## Setting the mean nearest-neighbour distance of ZrCo2Si2 (I4/mmm) through the choice of biaxial strain in the (001) plane

For ZrCo2Si2 (I4/mmm), which biaxial strain in the (001) plane brings the mean nearest-neighbour distance to 2.340 Å, within 0.002 Å? Each trial is a PBEsol calculation in VASP. The available settings are -2, -1, 0, +1 and +2 %. There are no runs at any other setting.

First run, at 0 %: 2.350 Å. Current value: too high. The physics says that stretching a crystal usually moves its atoms apart, so the next setting is -2 %, and it yields 2.331 Å.

A linear estimate from the last two runs gives about -1.1 %. The closest available setting is -1 %, and it gives 2.340 Å. That meets the target of 2.340 Å within the tolerance, which ends the search.